Calculations with PBE in GPAW were used to find, among 11 films with (001) faces that contain oxygen, one whose ionisation energy is 3.55 eV, within 0.08 eV. One candidate was calculated at a time. The table below gives the mean nearest-neighbour distance for each candidate, as obtained in earlier calculations.

```
candidate     crystal structure                     film  mean nearest-neighbour distance (Å)
Na2SO4(001)                Fddd                   12.5 Å                                 1.75
YNbO4(001)                 P2/c                    5.3 Å                                 1.92
GeSnO4(001)                P2/c                    7.6 Å                                 1.90
SiO2(001)              P4_12_12                    8.8 Å                                 1.61
SrO(001)                      –  13 Å, Sr at the surface                                 2.54
Al2O3(001)                 C2/m                    5.5 Å                                 1.77
ZrGeO4(001)                   –   11 Å, O at the surface                                 1.86
Si2SnO6(001)               C2/c                   10.2 Å                                 1.70
NbNO(001)                P2_1/c                   10.3 Å                                 1.94
ZnWO4(001)                 P2/c                    5.0 Å                                 1.81
HfSnO4(001)                P2/c                   10.6 Å                                 2.07
```

For films with (001) faces that contain oxygen, a larger mean nearest-neighbour distance has been found in earlier results to go mostly with a lower ionisation energy. The choice was guided by this.

The first calculation was done for ZnWO4(001) and gave an ionisation energy of 7.82 eV. To bring the result down, SrO(001) was taken next, as its mean nearest-neighbour distance of 2.54 Å is larger. It gave 3.60 eV. With this value the target of 3.55 eV is reached within the tolerance, and this crystal was taken as the answer after two runs.